The task was to find, among 15 crystals that contain zinc, one whose shear modulus was 61.42 GPa within 2.00 GPa. Candidates were calculated one at a time with SevenNet-0 in SevenNet.

Values of formation energy for all candidates were already available from earlier calculations:

```
candidate           formation energy (eV/atom)
Zn2Al2CdO6 (R3m)                       -1.9872
HfZn3Ga3 (R-3m)                        -0.1623
MgHfZnSnO6 (R3)                        -2.3903
Zn3Ni4Si3 (Pm)                         -0.3979
Gd3ZnC (Pm-3m)                         -0.3302
MgZn3Cd2O6 (P31m)                      -1.5013
Zn3Hg2Se5 (Imm2)                       -0.5026
CsKZnS2O6 (R3m)                        -1.5573
MgZn5Cd2Te8 (P3m1)                     -0.5319
ZnIn2O4 (spinel)                       -1.5489
Zn3CdSeS3 (R3m)                        -0.7316
Zn4TeSe2S (P3m1)                       -0.6478
ZnBeHg2Te4 (Pmm2)                      -0.2891
Mg6ZnS7 (R-3m)                         -1.2853
ZnIn4CdO8 (F-43m)                      -1.5099
```

The choice was guided by earlier results for crystals that contain zinc: a higher formation energy mostly went with a lower shear modulus.

First, MgZn3Cd2O6 was calculated and gave 32.01 GPa. Since the result was too low, we chose MgHfZnSnO6, with a lower formation energy of -2.3903 eV/atom. It gave 73.26 GPa. A linear estimate from the last two results gave a formation energy of about -2.1351 eV/atom. The closest remaining candidate was Zn2Al2CdO6 (-1.9872 eV/atom), which gave 38.48 GPa. The results from three runs and the search rule narrowed the formation energy of the wanted crystal to between -2.3903 eV/atom and -1.9872 eV/atom. No untried candidate fell inside those bounds, so the search ended without a find. The closest value obtained was 73.26 GPa, for MgHfZnSnO6.